For PtSn4 (Ccce), the biaxial strain in the (001) plane is sought that gives a strain normal to the plane of -0.459 % to within 0.100 %. Each setting is evaluated with AM05 in Quantum ESPRESSO 7.5. Runs can be carried out at -1.5, -0.75, +0.75 and +1.5 %, and at no other settings.

A first calculation is made at +1.5 % and gives -1.022 %. It is known that a crystal that is stretched in a plane usually gets thinner across it. With the current value too low, the search therefore continues at +0.75 %, where the result is -0.515 %. That value is acceptable, and the search is complete.